The task is to find the thickness of a film with (110) faces that brings the electron affinity of Cs2SnCl6 (Fm-3m) to 4.306 eV within 0.030 eV. I use r2SCAN in VASP 6.6.1 for each run. For the calculations, I am limited to 3.7, 7.3, 11 and 14.6 Å.

The first run, at 11 Å, gives 4.220 eV.

This is too low, and one run does not tell me which way to go, so I try 14.6 Å. It gives 4.293 eV. With this I have met the target of 4.306 eV after two runs.